For Ti3NbSi2Ge2 (Pmmm), the pressure is varied until the lattice parameter a comes to 3.586 Å within 0.005 Å. Method: r2SCAN, program: GPAW 26.7.0. No settings other than 0, 4, 8 and 16 GPa can be run.

Run 1, at 16 GPa: 3.536 Å.

Result so far: too low. It is known that pressure usually shortens the lattice parameters. Accordingly, 8 GPa was run next and gave 3.584 Å. The value is within the tolerance, and the search was stopped here, after two runs.